**Search over thickness of a film with (111) faces for a target density of states near the Fermi level in Ni (fcc)**

This search looks for the thickness of a film with (111) faces at which Ni (fcc) has a density of states near the Fermi level of 1.890 states/eV per atom, within 0.009 states/eV per atom. Each run uses LDA in VASP. Runs are available only at 4, 5.9, 7.9 and 9.9 Å.

The first run, at 7.9 Å, gives 1.798 states/eV per atom. The value is below the target. The direction is not yet known. A second run at 4 Å gives 1.929 states/eV per atom. The target falls between the values at 4 Å and 7.9 Å. A run at 5.9 Å gives 1.886 states/eV per atom. No further runs are needed. The tolerance is met.